# The pressure at which Na2La2SbCl5 (I4/mmm) reaches a given lattice parameter c

To find the pressure at which Na2La2SbCl5 (I4/mmm) has a lattice parameter c of 17.29 Å (within 0.03 Å), calculations were run with r2SCAN+D3(BJ) using VASP. The settings covered by the runs are 0, 0.5, 1 and 2 GPa. No other settings can be checked with this data.

Starting at 0 GPa, the calculation gives 17.89 Å. Because pressure usually shortens the lattice parameters, a value that is too high tells us which side to search next. The next setting is 0.5 GPa, with a result of 17.69 Å. That moved toward the target without reaching it. Going further, to 1 GPa, gives 17.55 Å. From a straight line through the last two points, the target lies at about 1.93 GPa. The run at 2 GPa, which is closest to that, gives 17.28 Å. That lies close enough to the target of 17.29 Å, so no further runs are needed.